### Searching crystals of four elements for a target longitudinal speed of sound

We now ask which of 13 crystals of four elements has a longitudinal speed of sound of 3.140 km/s, within 0.200 km/s, calculating the longitudinal speed of sound for one candidate at a time with PBEsol in VASP. As a guide, the following table gives the known mean atomic mass of each candidate.

| candidate | structure | mean atomic mass (u) |
|---|---|---|
| TiSiCN | P4/mmm | 25 |
| Cd3Hg3Se5S | P3m1 | 114 |
| TaNb3Ru4Sb4 | P-43m | 113 |
| LaYNb2O8 | C2 | 45 |
| Ba2FeWO6 | Fm-3m | 61 |
| HfTiN2O | I4mm | 54 |
| NaPTeSe | R3m | 65 |
| Lu2InSbO6 | R3 | 68 |
| LiMgPtSn | F-43m | 86 |
| B6SbAsP4 | C222 | 32 |
| Nb2W2CN | P4mm | 97 |
| LaTaSi2O8 | I-4m2 | 42 |
| ZrTiCo2Bi2 | P-4m2 | 112 |

Earlier results for crystals of four elements show that those with a higher mean atomic mass mostly have a lower longitudinal speed of sound, and this guides our choice among the candidates.

We start with Ba2FeWO6, whose longitudinal speed of sound comes out as 5.690 km/s. As the last result is too high, we pick Nb2W2CN, whose mean atomic mass of 97 u is higher, and find 6.565 km/s. The rule of thumb fails for Nb2W2CN, whose result lies further from the target, and this reminds us that the mean atomic mass is not the only influence. We carry on with the search. As the last result is too high, we pick Cd3Hg3Se5S, whose mean atomic mass of 114 u is higher, and find 3.268 km/s. This crystal thus meets the target of 3.140 km/s within the tolerance, and the search is complete after three runs.